I ran PBE in FLEUR MaX-R8.1 to find the pressure at which CaSe (rock salt) reaches a minimum direct gap of 2.94 eV. The tolerance was 0.01 eV. The crystal structures had been relaxed beforehand with PBEsol, a different method from the one used here. I can only run it at 0, 2, 4 and 6 GPa.

I started at 4 GPa. That gives 2.82 eV. The result falls short of the target. One run can't tell me which way to move, so I tried 0 GPa as well. It came out at 2.94 eV. That is close enough to the target of 2.94 eV, and I stopped there.